Which of 11 crystals of two elements has a Fermi velocity of 9.6 ×10⁵ m/s, to within 0.3 ×10⁵ m/s? To answer this, the Fermi velocity is calculated with LDA in FLEUR for one candidate at a time. The structures used here are those obtained from a previous relaxation with PBE+D3(BJ).

The following table lists the candidates together with their known mean atomic mass.

```
candidate  structure  mean atomic mass (u)
GaSe       rock salt                  74.3
AuSe       rock salt                 138.0
GaSe        P6_3/mmc                  74.3
TaO2            R-3m                  71.0
AlSb            R-3m                  74.4
LaI2          I4/mmm                 130.9
PtPb2          P-3m1                 203.2
Ca2O            R-3m                  32.1
TaSe2           R-3m                 113.0
TiCl2      CdI2 type                  39.6
IrSe2      CdI2 type                 116.7
```

For crystals of two elements, earlier results suggest that a higher mean atomic mass usually accompanies a higher Fermi velocity, and the candidates are chosen with this in mind.

The first calculation, for LaI2, gives a Fermi velocity of 4.2 ×10⁵ m/s.

The result lies below the target. A candidate with a higher mean atomic mass is therefore selected, namely PtPb2, at 203.2 u, and its calculation yields 9.6 ×10⁵ m/s.

With this value, the crystal meets the target of 9.6 ×10⁵ m/s and the search is complete after two runs.